### Finding the share of Ge replaced by Sb that gives Y2MgGe2 (P4/mbm) its desired lattice parameter a

Calculations with PET-MAD-S 1.6, performed in UPET, are used to locate the share of Ge replaced by Sb at which Y2MgGe2 (P4/mbm) has a lattice parameter a of 7.2324 Å, within 0.0400 Å. Calculations are available only at the following settings: 0, 25, 50, 75 and 100 %.

The first run, at 50 %, gives 7.5876 Å. This is too high, and a single run does not show which way to go, so a second run is made at 75 %. It gives 7.9214 Å.

A straight line through the previous two results meets the target at approximately 23 %. Running at the nearest available setting, 25 %, gives 7.3856 Å. On a linear estimate from the last two runs, the target lies near 11 %. The nearest setting on offer is 0 %, with a result of 7.2569 Å. This meets the target within the tolerance, and four runs were needed in all.